The question is which of 10 single layers has an in-plane Young's modulus equal to 131.98 N/m to within 4.00 N/m. Candidates are calculated one after another with PET-OMAD-S, using UPET 0.3.1. Values of mean nearest-neighbour distance for all candidates are available from earlier calculations and are given in the table.

<table>
<tr><th>candidate</th><th>mean nearest-neighbour distance (Å)</th></tr>
<tr><td>ScSbTe2Se</td><td>2.8730</td></tr>
<tr><td>LiAlI4</td><td>2.7571</td></tr>
<tr><td>BP</td><td>1.8474</td></tr>
<tr><td>MoTe2</td><td>2.7127</td></tr>
<tr><td>Ti3SeS5</td><td>2.4037</td></tr>
<tr><td>TiGeO3</td><td>1.9439</td></tr>
<tr><td>SnS</td><td>2.5572</td></tr>
<tr><td>HfSe2</td><td>2.6730</td></tr>
<tr><td>GeBi2Te4</td><td>3.0042</td></tr>
<tr><td>GaTe</td><td>2.5474</td></tr>
</table>

Earlier results for single layers show that those with a larger mean nearest-neighbour distance mostly have a lower in-plane Young's modulus. This guides the choice of candidates.

For TiGeO3, the first crystal calculated, the in-plane Young's modulus comes out as 115.58 N/m.

To raise the result, BP is chosen, whose mean nearest-neighbour distance is smaller (1.8474 Å). Its value is 130.44 N/m.

The search is complete: the crystal sought has been identified after two runs.